### Locating a target strain normal to the plane for Mg3Cd4HgSe8 (Pm) by scanning the biaxial strain in the (010) plane

This work finds, by LDA calculations with VASP, the biaxial strain in the (010) plane for which the strain normal to the plane of Mg3Cd4HgSe8 (Pm) equals 2.4 % to within 0.2 %. Within this study, simulations are restricted to -2, -1, +1 and +2 %.

A first calculation at -1 % returns 1.2 %. Physical reasoning sets the next step: a crystal that is stretched in a plane usually gets thinner across it. As the value is too low, the search continues at -2 % and obtains 2.4 %. Since this matches the target of 2.4 % within the tolerance, no further runs are needed.